## Crystals with the wurtzite structure screened by band gap

Which of 8 crystals with the wurtzite structure has a band gap of 1.10 eV, within 0.06 eV? We calculate the band gap with rev-vdW-DF2 in VASP, one candidate at a time. The crystal structures were relaxed beforehand with a different method, PBE. The mean atomic mass is already known for every candidate. Here it is:

| candidate | mean atomic mass (u) |
|---|---|
| AlP | 28.98 |
| SiC | 20.05 |
| GaP | 50.35 |
| SiGe | 50.36 |
| InP | 72.90 |
| ZnTe | 96.49 |
| InAs | 94.87 |
| BP | 20.89 |

Earlier results for crystals with the wurtzite structure show that those with a higher mean atomic mass mostly have a smaller band gap. We use this to guide the choice.

1. We start with InAs. The result is 0.00 eV.
2. That is too low. So next we pick a crystal with a lower mean atomic mass: SiGe, at 50.36 u. It gives 0.38 eV.
3. Too low. The next candidate should have a lower mean atomic mass. We choose BP, whose mean atomic mass is 20.89 u, and get 1.07 eV.

This is the crystal we were looking for.